A step-by-step search among films with (11-20) faces that contain selenium for a target electron affinity

Here is our question. Which of 12 films with (11-20) faces that contain selenium has an electron affinity of 4.000 eV, within 0.060 eV? We calculate the electron affinity for one candidate at a time, using HSE06@PBE in GPAW. The structures used here were not relaxed with the same method. They were relaxed beforehand with PBEsol.

Here is a table of the band gap for all candidates. The values come from earlier calculations.

\begin{tabular}{lrrr}
\hline
candidate & crystal structure & film & band gap (eV) \\
\hline
AlInSe3(11-20) & R3c & 13.3 Å & 1.7 \\
ZnCdSe2(11-20) & R3m & 10.3 Å & 2.3 \\
MgPbSeS(11-20) & R3m & 4.0 Å & 3.3 \\
ZnCd2Te2Se(11-20) & P3m1 & 6.6 Å & 2.3 \\
Mg2Zn2Se3O(11-20) & – & 8 Å, O at the surface & 3.2 \\
YHSe(11-20) & P-6m2 & 5.7 Å & 2.0 \\
GeSe(11-20) & R3m & 21.5 Å & 0.7 \\
Cd2TeSe(11-20) & P3m1 & 13.3 Å & 1.8 \\
MgCdSe2(11-20) & R-3m & 7.9 Å & 1.4 \\
Sn2PbTe2Se(11-20) & P3m1 & 8.8 Å & 1.0 \\
Pb2SeS(11-20) & P3m1 & 10.1 Å & 2.0 \\
GeSn2Te2Se(11-20) & P3m1 & 8.5 Å & 0.9 \\
\hline
\end{tabular}

Earlier results for films with (11-20) faces that contain selenium show a trend. Those with a larger band gap mostly have a smaller electron affinity. We use this to guide our choice.

Our first choice is MgPbSeS(11-20). For it we obtain 2.545 eV. The value lies below the target. The next candidate should have a smaller band gap. MgCdSe2(11-20) has 1.4 eV, and it gives 4.187 eV. A linear estimate from the last two results places the target near a band gap of 1.6 eV. The closest remaining candidate is AlInSe3(11-20), at 1.7 eV, giving 4.812 eV. Here the rule of thumb fails. AlInSe3(11-20) moved us away from the target. The band gap does not explain everything. We continue. We need a lower value, so we choose ZnCdSe2(11-20), with a larger band gap of 2.3 eV. Its result is 3.909 eV. The target is higher than this. We move to a crystal with a smaller band gap. That is YHSe(11-20), at 2.0 eV. The result is 2.782 eV. With YHSe(11-20), we got further from the target. The rule of thumb did not work here. Other things besides the band gap matter. The search goes on. To bring the value up, the next pick had a smaller band gap. It was Cd2TeSe(11-20), whose band gap was 1.8 eV, and the result was 4.019 eV. This crystal fits. The search is over.